We determine the share of Bi replaced by Sb at which the mean nearest-neighbour distance of PdPt3Bi8 (R-3) reaches 2.7798 Å to within 0.0050 Å, using PBE calculations in VASP. No settings other than 0, 12.5, 62.5, 87.5 and 100 % were included in the calculations.

The first calculation, at 62.5 %, gives 2.7320 Å. The value so far is below the target. To establish the direction of change, a second run is made at 0 %, returning 2.8161 Å. The last two runs, joined by a straight line, indicate a setting of about 27 %. The nearest available choice is 12.5 %, returning 2.7819 Å. The target is reproduced within the tolerance, and the search terminates at this point.